The target is a longitudinal speed of sound of 5.293 km/s (within 0.020 km/s) for CaSe (rock salt). Calculations with PET-OMAD-S in UPET 0.3.1 locate the required pressure. Runs are available at 0, 1, 2 and 4 GPa and at no intermediate values.

At 0 GPa, the initial calculation yields 4.819 km/s. Starting from the outermost setting produced a result that was too low. This leaves one side of the range, and 2 GPa is tried next, giving 5.105 km/s. Linear estimation from the last two points suggests about 3.3 GPa, so 4 GPa is run next, yielding 5.304 km/s. This lies within the tolerance of the target, so the search ends after three runs.